Which of these 11 crystals that contain arsenic has a volume per atom of 19.6 Å³, within 0.5 Å³? I answered this with PBE+D3 calculations in GPAW 26.7.0, one candidate after another.

The mean atomic mass is already known for every candidate and is listed below.

```
candidate	structure	mean atomic mass (u)
Al3SbAs2	P3m1	59
GaInSbAs	Pmm2	95
MgZnAsI	P3m1	73
GaAs	NiAs type	72
Ga2AsN	P-4m2	57
AlGa2In2As3P2	Cm	68
AlGaAsP	Pmc2_1	51
In4SbAs2P	Pm	95
AlGa2InAs4	Pm	73
Ga4AsN3	P-43m	49
Al2BiAs	P3m1	84
```

I rely on a trend seen in earlier results for crystals that contain arsenic: those with a higher mean atomic mass mostly have a larger volume per atom. I start with GaInSbAs, which gives 29.1 Å³. To bring the value down I go to a lower mean atomic mass: GaAs at 72 u gives 19.4 Å³. This is the crystal I was looking for.